### The pressure required for a target lattice parameter c in TaGe2Pb2C (P3m1)

To locate the pressure that brings the lattice parameter c of TaGe2Pb2C (P3m1) to 13.93 Å (tolerance 0.01 Å), we carried out a series of PBE calculations with VASP 6.6.1. Calculations are available only at the following settings: 0, 0.5, 1 and 1.5 GPa.

The first setting, 0 GPa, gives a value of 14.01 Å.
Because pressure usually shortens the lattice parameters, a value that is too high indicates on which side the target lies. The next run was therefore made at 0.5 GPa and yielded 13.97 Å.
From a linear estimate based on the last two runs, the target should be reached near 1.00 GPa. The run at 1 GPa, the nearest available setting, gives 13.93 Å.
With the target of 13.93 Å reproduced within the tolerance, the search is complete.